Calculations with r2SCAN, performed in VASP 6.6.1 for one candidate at a time, are used to find which of 8 crystals of space group P3m1 that contain germanium has a mean nearest-neighbour distance of 2.53 Å to within 0.02 Å.

As a basis for the selection, the table lists the previously known mean atomic mass of each candidate.

| candidate | mean atomic mass (u) |
|---|---|
| CdGeCO | 53 |
| Si5Ge2Sn | 51 |
| Pd3Pt2Ge2Sn3 | 121 |
| Ru2SiGe | 76 |
| GeSnPb4 | 170 |
| Ga5GeSn2 | 82 |
| Ge4SnPb | 103 |
| GeC5 | 22 |

Among crystals of space group P3m1 that contain germanium, a higher mean atomic mass has in earlier results mostly gone with a larger mean nearest-neighbour distance, and the selection is guided accordingly. Si5Ge2Sn is calculated first. Its mean nearest-neighbour distance is 2.41 Å. This is too low, so a crystal with a higher mean atomic mass is taken next. The choice is Ru2SiGe, with a mean atomic mass of 76 u, and it gives 2.54 Å. The search among the crystals is therefore complete, with this crystal meeting the target of 2.53 Å.